Among 11 crystals that contain tungsten, the aim is a density of states near the Fermi level of 0.581 states/eV per atom within 0.010 states/eV per atom. Candidates are calculated one after another with WC in SIESTA 5.4.2. Before these calculations, all structures had been relaxed with r2SCAN. Known values of mean atomic mass for all candidates:

| candidate | mean atomic mass (u) |
|---|---|
| WMo (P4/nmm) | 140 |
| NbW8 (I4/mmm) | 174 |
| Ti2WSiC4 (P3m1) | 44 |
| TaW (Cmm2) | 182 |
| WSiC2 (R3m) | 59 |
| W2MoN3 (Amm2) | 84 |
| NbWGe4 (C2/m) | 95 |
| W2SiC (R-3m) | 102 |
| Zr2W2C3 (R3m) | 84 |
| NbAl5AgW2 (Fmm2) | 78 |
| WMo2 (Fmmm) | 125 |

For crystals that contain tungsten, earlier results point to a trend: a higher mean atomic mass mostly comes with a higher density of states near the Fermi level. The choice of candidates follows it.

For WSiC2, the first candidate, the result is 0.384 states/eV per atom.

Too low. Moving to a higher mean atomic mass, the next choice is WMo2 (125 u), which yields 0.587 states/eV per atom.

The target is met by WMo2, at 0.587 states/eV per atom.